Our question is this: which pressure brings the lattice parameter a of TiNb4C2N3 (R-3m) to 3.093 Å, to within 0.001 Å? To find out, we run calculations with PBEsol in SIESTA 5.4.2. We can only run the calculations at the following settings: 0, 2.5, 5 and 7.5 GPa. Values in between are not available.

The first run, at 7.5 GPa, gives 3.077 Å.

The current result is too low. We can use what we know, namely that pressure usually shortens the lattice parameters, to pick 2.5 GPa as the next setting. It gives 3.093 Å. We have hit the target of 3.093 Å closely enough, so no more runs are needed. In total the search took two runs.